# Which share of Se replaced by Te brings Nb2Se3S (single layer) to the target mean nearest-neighbour distance?

At which share of Se replaced by Te does the mean nearest-neighbour distance of Nb2Se3S (single layer) come to 2.60 Å, within 0.01 Å? We answer this with PBEsol calculations in GPAW 26.7.0. Calculations are only available at the following settings: 0, 33.3, 66.7, 83.3 and 100 %.

We start at 0 %, which gives 2.51 Å. A first run at the outermost setting gave a value that was too low. The only way to go from there is toward the other end, so we tried 66.7 % next and got 2.57 Å. The last step helped but did not go far enough, so we move on to 83.3 %. The result there is 2.58 Å. The direction was right, the distance too short. A run further along at 100 % gives 2.60 Å. This is close enough to the target of 2.60 Å, and the search ends after four runs.